Here we look for a thickness of a film with (001) faces that brings the mean nearest-neighbour distance of FeCo (Imma) to 2.4184 Å. The tolerance is 0.0007 Å. The runs use MEAM in LAMMPS. Pick from 4, 8.1, 12.1 and 16.1 Å. Those are the only settings we can run.

At 12.1 Å, the first run gives 2.4320 Å. The result is too high. To see which way to go, we need a second run. At 16.1 Å we get 2.4334 Å. We moved away from the target, so we go the other way. At 8.1 Å we get 2.4300 Å. Good direction, but we need more. At 4 Å the result is 2.4185 Å. Good, that is within the tolerance. No more runs are needed.